For BaCu2S2 (I4/mmm), the mean nearest-neighbour distance should come to 2.595 Å, within 0.002 Å, and the task is to find the biaxial strain in the (001) plane that does this. Calculations are made with PBE in VASP 6.6.1. The calculations can be set up at -3, -1.5, 0, +1.5 and +3 %, and at no other settings.

I start at 0 %, which gives 2.582 Å. The value so far is too low. Since stretching a crystal usually moves its atoms apart, the next run moves to +3 %, which gives 2.607 Å.

A linear estimate from the last two points puts the target near +1.6 %. I run at +1.5 %, the closest setting, and get 2.594 Å. The result is within the tolerance, so no further runs are needed. The search took three runs in total.

For reference, here are all of these runs in the order they were carried out.

| strain (%) | mean nearest-neighbour distance (Å) |
|---|---|
| 0 | 2.582 |
| 3 | 2.607 |
| 1.5 | 2.594 |